The target is a density of 5.964 g/cm³ for GeTe (Pnma), within 0.020 g/cm³. To find the biaxial strain in the (001) plane that gives it, runs with rev-vdW-DF2 in VASP were made. Only the following settings are available for the runs: -1, 0, +1 and +2 %.

The first run, at 0 %, gives 6.155 g/cm³. It is known that stretching a crystal usually lowers its density. As the current value is too high, the next setting is +1 %, and it gives 6.060 g/cm³.

According to a straight line through the last two runs, about +2.0 % should meet the target. The run at +2 %, the closest setting, gives 5.958 g/cm³. Since the result falls within the tolerance of the target, the search ends.